Among 8 crystals of two elements, a crystal with a minimum direct gap of 5.47 eV, within 0.20 eV, is sought. Each candidate is calculated in turn with BEEF-vdW using VASP.

The mean atomic mass of each candidate is already known and is listed below.

\begin{tabular}{lrr}
\hline
candidate & structure & mean atomic mass (u) \\
\hline
Si3N4 & P6\_3/m & 20.0 \\
ZnTe & P6\_422 & 96.5 \\
GaN & wurtzite & 41.9 \\
ZnTe & wurtzite & 96.5 \\
GaO & I4/mmm & 42.9 \\
SnO2 & I-42d & 50.2 \\
SiO2 & I-42d & 20.0 \\
Li2O & antifluorite & 10.0 \\
\hline
\end{tabular}

The choice of candidates follows a trend seen in earlier results for crystals of two elements, where a higher mean atomic mass mostly goes with a smaller minimum direct gap. Candidate 1 is ZnTe (wurtzite), and the result is 1.01 eV. This is below the target, so the next candidate has a lower mean atomic mass: Si3N4, with a mean atomic mass of 20.0 u. It gives 4.71 eV. Too low. Moving to a lower mean atomic mass, the next candidate is Li2O (10.0 u), with a result of 5.47 eV. This matches the target within the tolerance, so this crystal is the one sought.